## Searching crystals of space group Pm that contain iodine for a target band gap

This search looks for a band gap of 1.3 eV, within 0.1 eV, among 11 crystals of space group Pm that contain iodine, calculating one candidate at a time with PBEsol in GPAW. The table lists the known mean atomic mass of each candidate.

```json
[
  {"candidate": "Sb4SeS3I4", "mean atomic mass (u)": 97.5},
  {"candidate": "Cs2Mg2I3BrCl2", "mean atomic mass (u)": 84.6},
  {"candidate": "CsRb3Ba4I12", "mean atomic mass (u)": 123.1},
  {"candidate": "Cs3RbBa4I12", "mean atomic mass (u)": 127.8},
  {"candidate": "Cs2Mg2I3Br2Cl", "mean atomic mass (u)": 89.0},
  {"candidate": "Au2P3TeI2", "mean atomic mass (u)": 108.5},
  {"candidate": "Cs2Mg2I3Br3", "mean atomic mass (u)": 93.5},
  {"candidate": "Cs2Mg2I3Cl3", "mean atomic mass (u)": 80.1},
  {"candidate": "CsGeI2F", "mean atomic mass (u)": 95.7},
  {"candidate": "Au2PTe3I2", "mean atomic mass (u)": 132.7},
  {"candidate": "Sb4Se3SI4", "mean atomic mass (u)": 105.3}
]
```

For crystals of space group Pm that contain iodine, earlier results show mean atomic mass and band gap mostly moving in opposite directions. A higher mean atomic mass therefore points to a smaller band gap.

The search starts with Au2P3TeI2, which gives 0.0 eV.

The value falls short of the target, which points to a lower mean atomic mass. Cs2Mg2I3Br3, with 93.5 u, gives 3.5 eV.

A straight line through the last two results puts the target at a mean atomic mass of about 102.9 u. Of the remaining candidates, Sb4Se3SI4 comes nearest, at 105.3 u, and gives 1.1 eV.

Too low, so the search moves to a lower mean atomic mass and takes Sb4SeS3I4 (97.5 u), which yields 1.2 eV.

That matches the target of 1.3 eV, so this is the crystal sought. The search ends after four runs.